Goal: find the biaxial strain in the (001) plane at which PbTiO3 (P4mm) has a minimum optical phonon frequency of 99.88 cm⁻¹ (±0.70 cm⁻¹). All runs used PBEsol in Quantum ESPRESSO. Runs are only available at -3.6, -2.4, -1.2 and 0 %.

I started at -2.4 % and got 98.39 cm⁻¹. That falls short, and the direction isn't clear from one run. At -1.2 % I get 95.19 cm⁻¹. Wrong way. Going to the other side, -3.6 % gives 100.08 cm⁻¹. That is close enough, so the search stops after three runs.

The runs described above, in order:

| strain (%) | min. optical phonon at Γ (cm⁻¹) |
|---|---|
| -2.4 | 98.39 |
| -1.2 | 95.19 |
| -3.6 | 100.08 |